Our task is to find a crystal. It should have a band gap of 1.79 eV, within 0.08 eV. The candidates are 12 crystals of four elements, and we calculate them one by one with rSCAN in GPAW 26.7.0. All structures had been relaxed in advance. That relaxation used r2SCAN, a different method. We already know the mean atomic mass of each candidate. They are shown in the table below.

```json
[
  {"candidate": "Zr3HfSn4S16", "structure": "P2/m", "mean atomic mass (u)": 60.0},
  {"candidate": "Al2InSbP2", "structure": "Imm2", "mean atomic mass (u)": 58.7},
  {"candidate": "RbKTiCl6", "structure": "F-43m", "mean atomic mass (u)": 42.8},
  {"candidate": "TaCu3Se3S", "structure": "R3m", "mean atomic mass (u)": 80.1},
  {"candidate": "Al2GaInSb4", "structure": "P-42m", "mean atomic mass (u)": 90.7},
  {"candidate": "ZrTaZnPt", "structure": "P4mm", "mean atomic mass (u)": 133.2},
  {"candidate": "TaSi3Ge3C", "structure": "P3m1", "mean atomic mass (u)": 61.9},
  {"candidate": "SrLaAuSi3", "structure": "Amm2", "mean atomic mass (u)": 84.6},
  {"candidate": "Al2BAsP2", "structure": "I-4m2", "mean atomic mass (u)": 33.6},
  {"candidate": "TaCu3SeS3", "structure": "R3m", "mean atomic mass (u)": 68.3},
  {"candidate": "BaTiAl2O6", "structure": "R32", "mean atomic mass (u)": 33.5},
  {"candidate": "Co3PtSi2Ge2", "structure": "Pm", "mean atomic mass (u)": 71.7}
]
```

For crystals of four elements, a higher mean atomic mass mostly goes with a smaller band gap. Earlier results show this. It helps us pick the next candidate.

Let us begin with Al2InSbP2. Its band gap is 0.56 eV. The value lies below the target. The next candidate should have a lower mean atomic mass. BaTiAl2O6 has 33.5 u, and it gives 1.82 eV. This crystal is the one we wanted. The search ends after two runs.